**Effective hole mass among crystals that contain cadmium**

We have 8 crystals that contain cadmium. We want one whose effective hole mass is 0.27 mₑ, give or take 0.01 mₑ. Candidates are calculated one by one with TASK in VASP 6.6.1. The structures were relaxed beforehand with r2SCAN.

Earlier calculations give the minimum direct gap of each candidate. They are listed below.

| candidate | structure | minimum direct gap (eV) |
|---|---|---|
| Zn3Cd3Se2S4 | P3m1 | 2.726 |
| BeCd2Se3 | Cc | 2.689 |
| MgCd2Se2S | P3m1 | 2.060 |
| ZnCdHgS3 | Imm2 | 1.848 |
| AlCdSbS | R3m | 1.419 |
| TiCdN2 | P3m1 | 1.308 |
| ZnCdHgTe3 | Imm2 | 1.136 |
| ZnCdHgSe3 | Imm2 | 1.207 |

We use a rule from earlier results for crystals that contain cadmium. A larger minimum direct gap usually comes with a larger effective hole mass. This guides the choice. Start with ZnCdHgTe3. The calculated effective hole mass is 0.19 mₑ. The result is below the target. We move to AlCdSbS, with a larger minimum direct gap of 1.419 eV. Its result is 0.27 mₑ. This is the crystal we were looking for.